The strain along [001] under uniaxial stress is sought at which the c-axis product of resistivity and mean free path of TiAl3 (I4/mmm) comes to 15.501 ×10⁻¹⁶ Ω m², within 0.040 ×10⁻¹⁶ Ω m². The c-axis product of resistivity and mean free path is calculated with r2SCAN in the unnamed code. Given: calculations can be carried out at -0.8, 0, +0.8 and +1.6 % and at no intermediate or further setting.

Starting at +1.6 %: 15.742 ×10⁻¹⁶ Ω m². Since the first run already sat at an end of the range and came out too high, every remaining candidate lies on one side of it. Next: 0 %. Result: 15.220 ×10⁻¹⁶ Ω m². The linear estimate is about +0.86 %, and the nearest setting available is +0.8 %. It gives 15.503 ×10⁻¹⁶ Ω m². The result lies within the tolerance around the target 15.501 ×10⁻¹⁶ Ω m². The search stops after three runs.